A search among crystals that contain strontium for a chosen shear modulus

The task is to find, among 12 crystals that contain strontium, one with a shear modulus of 40.0 GPa, within 4.0 GPa. Candidates are calculated one after another with r2SCAN in VASP. For each candidate, the volume per atom is available from earlier calculations:

| candidate | volume per atom (Å³) |
|---|---|
| SrTiGaIr (F-43m) | 18.1 |
| SrCaS2 (P4/mmm) | 25.5 |
| BaSrPb4 (P2_1/m) | 36.5 |
| BaSrPb4 (P2/m) | 36.5 |
| SrAlGeH (P3m1) | 19.4 |
| Sr3As2 (Immm) | 40.4 |
| Sr2HfGeO6 (Fm-3m) | 12.3 |
| Sr4H3F5 (P-43m) | 16.3 |
| SrMgO2 (P4/mmm) | 14.0 |
| SrGe2PbO6 (Fm-3m) | 11.2 |
| SrO (zinc blende) | 21.9 |
| SrCa3 (Cu3Au type) | 46.5 |

The choice is guided by earlier results for crystals that contain strontium, in which a larger volume per atom mostly goes with a lower shear modulus.

Starting with BaSrPb4 (P2_1/m), we obtain 16.7 GPa. Since the result is below the target, the next candidate should have a smaller volume per atom. We choose SrCaS2 (25.5 Å³), which gives 38.4 GPa. This crystal meets the target within the tolerance, and no further candidates need to be checked.